### Volume per atom of PbS (rock salt) as a function of share of Pb replaced by Cd

Which share of Pb replaced by Cd gives PbS (rock salt) a volume per atom of 21.85 Å³ within 0.30 Å³? Calculations with r2SCAN in the unnamed plane-wave code answer this. Runs are restricted to 0, 25, 50, 75 and 100 %, with no intermediate settings possible.

We start at 100 % and obtain 20.27 Å³. At the end of the range, the first run fell short of the target. That leaves the settings on one side only. With 50 %, the result is 23.54 Å³.

The last two runs, joined by a straight line, point to about 76 %. At 75 %, the nearest setting available, the result is 21.87 Å³. This meets the target within the tolerance, which ends the search.